Setting the pressure for a target lattice parameter c in TiO2 (C2/m)

At which pressure does the lattice parameter c of TiO2 (C2/m) reach 6.5011 Å, to within 0.0030 Å? Calculations with r2SCAN in the unnamed code answer the question. The available runs cover 0, 2, 4 and 6 GPa and nothing in between.

We start at 0 GPa and obtain 6.5617 Å.

So far the result is too high, and pressure usually shortens the lattice parameters. That points the search toward 4 GPa, where the value becomes 6.5186 Å.

A straight line through the last two runs reaches the target at about 5.6 GPa. The nearest available setting is 6 GPa, which gives 6.4990 Å.

The value meets the target of 6.5011 Å within the tolerance. The search is complete after three runs.